# A survey of crystals that contain selenium in search of a wanted density

The question here is which of 11 crystals that contain selenium has a density of 8.0 g/cm³, within 0.1 g/cm³. The density is calculated with rVV10 in the unnamed code, one candidate at a time.

The candidates and their known mean atomic mass are these:

```
candidate      structure  mean atomic mass (u)
VSe2            P6_3/mmc                 69.63
Ta2W2Se5S3          P3m1                101.72
Ga2SeS4             C2/m                 49.52
Sn4Se3S               Pm                 92.98
Nb4Te7Se              Pm                111.98
MgPbSe2             P3m1                 97.36
MoTeSe             P-3m1                100.84
WTeSe                 Cm                130.14
Ga2TeSe2            R-3m                 85.00
Ge3Sn3Te3SeS2         Cm                 91.66
GeSe                R-3m                 75.80
```

Earlier results for crystals that contain selenium show that those with a higher mean atomic mass mostly have a higher density. This guides the choice of the next candidate. A first calculation for WTeSe yields a density of 9.0 g/cm³. Being above the target, this points to a lower mean atomic mass, so we try Ta2W2Se5S3 at 101.72 u. It yields 8.0 g/cm³. That settles the search: this crystal is the one that was looked for.